Which of these 12 crystals of four elements has an effective electron mass of 0.381 mₑ, within 0.040 mₑ? To answer that, the candidates were calculated one at a time with revTPSS in VASP 6.6.1. We already have the minimum direct gap of each candidate from previous calculations. They are:

```
candidate,minimum direct gap (eV)
Mg2ZrTiO6 (P4/mmm),1.041
KScZr2O6 (Amm2),3.850
MgCdSnO3 (Pmm2),0.941
Sc3BePS4 (P-43m),1.439
Sr2NbAlO6 (I4/m),2.866
YAlGaN3 (Imm2),1.448
ZrGe2SnO6 (R3m),2.756
Sc3AlInN5 (R3m),1.679
Li2TaNbO6 (R-3),2.841
MgPbTeSe (P3m1),1.512
Y2ScAlN4 (P-42m),0.812
CdPbSeS (R3m),0.993
```

The choice is guided by earlier results for crystals of four elements: in those, a larger minimum direct gap mostly came with a larger effective electron mass.

The first candidate is MgPbTeSe, and its effective electron mass comes out at 0.427 mₑ. This is more than the target, which points toward a smaller minimum direct gap. Sc3BePS4, with 1.439 eV, gives 1.229 mₑ. The rule of thumb did not hold for Sc3BePS4, whose value moved away from the target. The minimum direct gap is only part of the picture, and the search goes on. Since the last result was too high, a candidate with a smaller minimum direct gap was taken. For Y2ScAlN4 (0.812 eV), 0.316 mₑ was obtained. A straight line through the last two results puts the target at a minimum direct gap of about 0.857 eV. Of the crystals left, MgCdSnO3 comes nearest (0.941 eV), and it gives 0.382 mₑ. That is close enough to 0.381 mₑ, so the search stops with this crystal.